The aim is to find the strain along [001] under uniaxial stress at which the band gap of GaAs (zinc blende) comes to 0.63 eV, within 0.01 eV. Calculations with r2SCAN in VASP 6.6.1 are used for this. The runs are restricted to the settings 0, +1.5, +3 and +4.5 %. Intermediate values cannot be computed.

The initial run at 0 % gives a value of 0.94 eV. Since the first run was made at an extreme setting and returned a value that was too high, the search can continue in one direction only. The next run used +1.5 % and gave 0.85 eV. The last two runs, joined by a straight line, point to about +5.2 %. At +4.5 %, the nearest setting available, the result is 0.64 eV. The result lies within the tolerance of the target value, so the search is complete after three runs.